Target: a band gap of 0.43 eV for Ge6SnTe6Se (Cm), tolerance 0.01 eV. Variable: strain along [100] under uniaxial stress. Calculations: PBE in VASP. Calculations can be carried out for 0, +1.5, +3 and +4.5 % only, and at no other setting.

Run 1 at 0 %: 0.46 eV. The first run used an end setting of the range and the result was too high. Only settings on one side remain. The next run uses +3 %, which gives 0.36 eV. Drawing a straight line through the last two points puts the target near +0.9 %. The run at +1.5 %, the closest available setting, gives 0.43 eV. The target of 0.43 eV is met within tolerance, and the search stops here.